This section finds the biaxial strain in the (001) plane that gives Na2SO4 (Fddd) a density of 2.699 g/cm³, within 0.009 g/cm³. All runs used PBEsol as implemented in Quantum ESPRESSO. Only -1.5, 0, +1.5 and +3 % are available as settings for the runs.

We started at +3 %. This gives 2.520 g/cm³. The current result is too low. Because stretching a crystal usually lowers its density, the search moved to +1.5 %, which gave 2.578 g/cm³. From a straight line through the last two results, the target lies at about -1.6 %. At -1.5 %, the closest setting, the value is 2.703 g/cm³. The target was 2.699 g/cm³, and this result is within the tolerance. The search ended after three runs.